Goal: find which of 11 films with (100) faces has an ionisation energy of 5.867 eV, within 0.060 eV. Candidates are calculated one at a time with PBEsol in SIESTA. The structures used here had been relaxed with PBE.

Earlier calculations give the following band gap for the candidates:

```
candidate,crystal structure,film,band gap (eV)
ZnCd4Te5(100),Imm2,9.2 Å,1.56
MgZn4Te4Se(100),Imm2,8.7 Å,1.86
SiGeO4(100),P2_1,13.2 Å,0.98
KLi2PS4(100),I-42m,13.0 Å,2.46
ZrTiO4(100),C2/m,10.3 Å,1.90
In5AsP4(100),Imm2,8.5 Å,1.24
Al2GaAs3(100),–,"8 Å, As at the surface",1.13
Ba2PdO3(100),Immm,3.9 Å,0.51
SrSnO3(100),Pnma,8.7 Å,1.24
AlGaO3(100),C2/m,17.7 Å,2.86
Al4Ga2As3P3(100),–,"8 Å, P at the surface",1.18
```

In earlier results for films with (100) faces, the ionisation energy is mostly higher where the band gap is larger. This is used to pick candidates.

Run 1, ZnCd4Te5(100): 5.296 eV. Too low. We move to a larger band gap and take ZrTiO4(100) (1.90 eV), which gives 5.849 eV. With the target, 5.867 eV, met, this is the crystal sought. The search ends after two runs.